### The lattice parameter a of GaAlAs2 (R3m) as a function of pressure

The aim is to find the pressure that brings the lattice parameter a of GaAlAs2 (R3m) to 4.0518 Å, to within 0.0020 Å. Calculations use PET-OMat-S in UPET 0.3.1. We can run at 0, 0.5, 1 and 1.5 GPa only.

The first run, at 0 GPa, gives 4.0613 Å. The value so far is too high. Since pressure usually shortens the lattice parameters, the next run uses 1 GPa, which gives 4.0406 Å. Drawing a straight line through the last two points puts the target near 0.46 GPa. We run the closest available setting, 0.5 GPa, and get 4.0507 Å. Since this falls within the tolerance, no further run is needed.